### Searching crystals of space group Ama2 for a set mean nearest-neighbour distance

Of 14 crystals of space group Ama2, we looked for one with a mean nearest-neighbour distance of 2.605 Å to within 0.030 Å, calculating the mean nearest-neighbour distance with PET-OMat-S in UPET 0.3.1 for one candidate at a time.

Each candidate's mean atomic mass, known beforehand, is listed here.

| candidate | mean atomic mass (u) |
|---|---|
| ZnCu2GeS4 | 49.17 |
| CdCu2SiTe4 | 97.25 |
| NbCr2Ga | 66.66 |
| Mn2NiSn | 71.82 |
| Cu2ZnSnS4 | 54.93 |
| Mn2FeGe | 59.59 |
| CdCu2SiS4 | 49.48 |
| CaCO3 | 20.02 |
| SiSn | 73.40 |
| ScAl2InN4 | 33.72 |
| GaInAg2Te4 | 113.84 |
| Zn2GeSnAs4 | 77.72 |
| BaMgTe2O7 | 48.08 |
| Ti2NiSn | 68.28 |

Among crystals of space group Ama2, earlier results had shown that the mean nearest-neighbour distance was mostly larger where the mean atomic mass was higher. We used this to pick candidates.

We started with ZnCu2GeS4, which gave 2.280 Å. Since the result was too low, we chose SiSn, with a higher mean atomic mass of 73.40 u. It gave 2.511 Å. A linear estimate from the last two results gave a mean atomic mass of about 83.26 u. The closest remaining candidate was Zn2GeSnAs4 (77.72 u), which gave 2.488 Å. For Zn2GeSnAs4, the value went the wrong way, which showed that the mean atomic mass was not the only factor. We carried on. To bring the value up, we picked CdCu2SiTe4, with a higher mean atomic mass of 97.25 u, and obtained 2.618 Å. It met the target of 2.605 Å, so no further crystals were examined.